# Setting the volume per atom of Cd3Hg2Te3S2 (Cm) by varying the biaxial strain in the (001) plane

The question is which biaxial strain in the (001) plane gives Cd3Hg2Te3S2 (Cm) a volume per atom of 30.8 Å³, with a tolerance of 0.1 Å³. Stillinger-Weber calculations in LAMMPS 22 Jul 2025 settle it. Runs are restricted to -3, -1.5, 0, +1.5 and +3 %, and the search is confined to these settings.

A first run at 0 % yields 30.0 Å³. It is known that stretching a crystal usually gives it more volume. Because the current value is too low, the next run used +3 % and obtained 30.9 Å³. That result is within the tolerance, and the search stops after two runs. By interpolation between runs, the exact value 30.8 Å³ corresponds to about +2.67 %.